# Which biaxial strain in the (0001) plane gives Sn4Se3S5 (P3m1) the wanted volume per atom?

Here I looked for the biaxial strain in the (0001) plane that gives Sn4Se3S5 (P3m1) a volume per atom of 22.55 Å³, allowing a deviation of 0.07 Å³. All runs used LDA in CP2K 2026.2. Since the calculations can only be done at -4.5, -3, -1.5 and 0 %, the question really comes down to which of these settings gets closest.

A first run at 0 % gives 22.76 Å³. The current result is too high, and stretching a crystal usually gives it more volume. Putting those two together, the next setting to try was -3 %. It gave 22.01 Å³. Drawing a straight line through the last two results puts the target at roughly -0.8 %. The closest setting I could use is -1.5 %, and it gives 22.40 Å³. No setting hits the target. The results for -1.5 % and 0 %, which are neighbours in the range, bracket 22.55 Å³, but neither is within the tolerance. The closer of the two is -1.5 %, at 22.40 Å³. A straight line between them reaches 22.55 Å³ at about -0.9 %.